# Search for a target formation energy among crystals that contain aluminium

The question is which of 12 crystals that contain aluminium has a formation energy of −0.56 eV/atom, within 0.03 eV/atom. The formation energy is calculated for one candidate at a time with PET-OMAD-S in UPET. The volume per atom of each candidate is known from earlier calculations and is listed below.

| candidate | structure | volume per atom (Å³) |
|---|---|---|
| Sc2AlGa3 | R-3m | 17.06 |
| YSc2AlGa2N6 | Pmm2 | 10.78 |
| Al5As2P3 | R3m | 21.40 |
| AlPt3 | I4/mcm | 14.51 |
| Al3In3Sb5N | Pm | 27.31 |
| AlIn3As3P | Pm | 26.05 |
| AlCuRu | I4mm | 12.76 |
| AlIn3Sb2As2 | C2 | 29.75 |
| Ti3V3Al2C4 | P3m1 | 11.46 |
| Al2Ga2Sb3As | R3m | 27.37 |
| Ti4Al3In | Cmmm | 16.43 |
| Al7Si | P4/mmm | 15.82 |

Among crystals that contain aluminium, earlier results indicate that a larger volume per atom mostly goes with a higher formation energy. The search uses this as a guide.

For AlIn3Sb2As2, the first candidate, the result is −0.16 eV/atom. As the value is too high, a candidate with a smaller volume per atom is selected, namely AlIn3As3P, with 26.05 Å³. Its result is −0.26 eV/atom. On a linear estimate from the last two results, the target corresponds to a volume per atom of about 14.95 Å³. The nearest remaining candidate is AlPt3, with 14.51 Å³. It gives −0.71 eV/atom. The straight line defined by the two most recent results reaches the target at a volume per atom near 18.36 Å³. Accordingly, Sc2AlGa3 is calculated next, its volume per atom of 17.06 Å³ being the closest among those left. The result is −0.55 eV/atom. The result matches the target of −0.56 eV/atom within the tolerance, so this crystal is the one sought, found after four runs.